### Finding the biaxial strain in the (0001) plane at which Cd2HgSeS2 (P3m1) reaches a target mean nearest-neighbour distance

We seek the biaxial strain in the (0001) plane at which the mean nearest-neighbour distance of Cd2HgSeS2 (P3m1) reaches 2.594 Å within 0.001 Å, using calculations with PET-MAD-S 1.6 in UPET 0.3.1. Computations were restricted to -0.8, 0, +0.8 and +1.6 %.

A first run at -0.8 % gives 2.572 Å. The result is too low. It is known that stretching a crystal usually moves its atoms apart, which points to 0 %. The run at 0 % gives 2.579 Å. From a straight line through the last two results, the target lies at about +1.71 %. We run at +1.6 %, the nearest setting available, and obtain 2.594 Å. This lies within tolerance, so the search stops after three runs.